**Searching among crystals of the CdI2 type for a chosen electron–phonon coupling constant**

We search 13 crystals of the CdI2 type for one with an electron–phonon coupling constant of 0.25, give or take 0.01, running r2SCAN in the unnamed code for one candidate at a time. Earlier calculations supply the Drude plasma energy of the candidates. They appear in the following table.

```json
[
  {"candidate": "PtRu2", "Drude plasma energy (eV)": 8.168},
  {"candidate": "Cu2Ru", "Drude plasma energy (eV)": 6.864},
  {"candidate": "Ti2O", "Drude plasma energy (eV)": 3.798},
  {"candidate": "Cu2Ir", "Drude plasma energy (eV)": 6.766},
  {"candidate": "TaW2", "Drude plasma energy (eV)": 7.165},
  {"candidate": "Cu2Rh", "Drude plasma energy (eV)": 6.795},
  {"candidate": "V2C", "Drude plasma energy (eV)": 2.733},
  {"candidate": "Ta2Si", "Drude plasma energy (eV)": 4.184},
  {"candidate": "CaSi2", "Drude plasma energy (eV)": 2.957},
  {"candidate": "TiW2", "Drude plasma energy (eV)": 5.803},
  {"candidate": "Nb2C", "Drude plasma energy (eV)": 3.105},
  {"candidate": "BaSi2", "Drude plasma energy (eV)": 3.468},
  {"candidate": "Nb2Si", "Drude plasma energy (eV)": 5.141}
]
```

The choice follows a trend from earlier results: in crystals of the CdI2 type, the Drude plasma energy and electron–phonon coupling constant mostly rise together, so a higher Drude plasma energy points to a larger electron–phonon coupling constant.

1. Nb2C goes first, with an electron–phonon coupling constant of 0.21.
2. We need a higher value and turn to Ti2O, with a higher Drude plasma energy of 3.798 eV. It returns 0.25.

The result meets the target of 0.25, so this crystal is the answer.